# AlH3 (R-3c): finding the pressure that gives the wanted density

Here we look for a pressure that brings the density of AlH3 (R-3c) to 1.666 g/cm³. The tolerance is 0.010 g/cm³. The runs use PBEsol in Quantum ESPRESSO 7.5. Only a fixed set of settings can be run: 0, 1.5, 3, 4.5 and 6 GPa.

Our first setting is 0 GPa. It gives 1.554 g/cm³.
The last value was too low. Since pressure raises the density, the right move is toward 1.5 GPa. The result there is 1.614 g/cm³.
Draw a straight line through the last two results. It hits the target near 2.8 GPa. We run at 3 GPa, the closest setting we have, and get 1.666 g/cm³.
Good, that is within the tolerance. No more runs are needed.